Which pressure gives TiCu2PbO4 (I-4m2) a density of 7.6 g/cm³? The tolerance is 0.1 g/cm³. Runs with PBEsol in VASP settle this. Runs are available only at the following settings: 0, 5, 10 and 20 GPa.

Starting at 0 GPa gives a value of 7.3 g/cm³.

It is known that pressure raises the density. The value reached so far is too low. The next run therefore uses 5 GPa. Its result is 7.6 g/cm³. This value counts as a match for the target of 7.6 g/cm³. The search ends here.